### A wanted volume per atom for CsRb2ScF6 (I4/m) by adjusting the biaxial strain in the (110) plane

At which biaxial strain in the (110) plane does the volume per atom of CsRb2ScF6 (I4/m) reach 20.63 Å³, within 0.05 Å³? Runs with PBEsol in VASP 6.6.1 answer this. The available settings are -2.4, -1.2, 0, +1.2 and +2.4 %. No other setting can be run.

At 0 %, the first calculation gives 20.22 Å³. It is known that stretching a crystal usually gives it more volume. Because the current value is too low, the next run used +1.2 % and obtained 20.48 Å³. Drawing a straight line through the last two results puts the target near +1.9 %. The run at +2.4 %, the nearest setting, gives 20.73 Å³. Between the adjacent settings +1.2 % and +2.4 % the result crosses 20.63 Å³, but neither lands within the tolerance, so no available setting fits. The nearest result is 20.73 Å³, from +2.4 %. A straight line through both results meets the target at roughly +1.9 %.